The target is a maximum gap near the Fermi level of 3.199 eV, with a tolerance of 0.200 eV. We compute candidates from 15 germanium-doped crystals one after the other, using r2SCAN in the unnamed plane-wave code.

Earlier calculations give the distance to the site's neighbours for every candidate, as the following table shows.

| candidate | crystal structure | defect | mean distance to neighbours (Å) |
|---|---|---|---|
| AlIn3N4 | P-43m | Ge-doped, cell of 32 atoms | 1.9007 |
| AlN | wurtzite | Ge-doped, +2.4% biaxial strain in the (0001) plane, cell of 72 atoms | 2.0457 |
| Mg2SiSnO6 | R3 | Ge-doped, cell of 70 atoms | 1.9073 |
| CdSiAs2 | I-42d | Ge-doped, cell of 32 atoms | 2.5166 |
| SiC2N4 | Pn-3m | Ge-doped, cell of 56 atoms | 1.6224 |
| ZrSiO4 | I4_1/a | Ge-doped, cell of 48 atoms | 1.7525 |
| SnS2 | Fd-3m | Ge-doped, cell of 48 atoms | 2.4442 |
| Mg2InSbN4 | Pmn2_1 | Ge-doped, cell of 32 atoms | 1.8747 |
| Ba3BPO3 | P6_3/mmc | Ge-doped, cell of 48 atoms | 3.4929 |
| Ga2AsP | Pm | Ge-doped, cell of 24 atoms | 2.4246 |
| SiO2 | Ibam | Ge-doped, cell of 54 atoms | 1.7201 |
| Ag5PS4Cl2 | Amm2 | Ge-doped, cell of 48 atoms | 2.2238 |
| ZnAg2SiS4 | Pc | Ge-doped, cell of 32 atoms | 2.2272 |
| GaB5As6 | Cm | Ge-doped, cell of 36 atoms | 2.0876 |
| SnS | Pnma | Ge-doped, cell of 32 atoms | 2.7645 |

Among germanium-doped crystals, a larger distance to the site's neighbours has mostly gone together with a smaller maximum gap near the Fermi level in earlier results, and the search makes use of this.

We start with Ge-doped GaB5As6. The calculation gives 0.500 eV.

This is too low, so we take a crystal with a smaller distance to the site's neighbours next: Ge-doped SiC2N4, whose distance to the site's neighbours is 1.6224 Å. It gives 3.026 eV.

This crystal is the one the search looks for, and the search ends after two runs.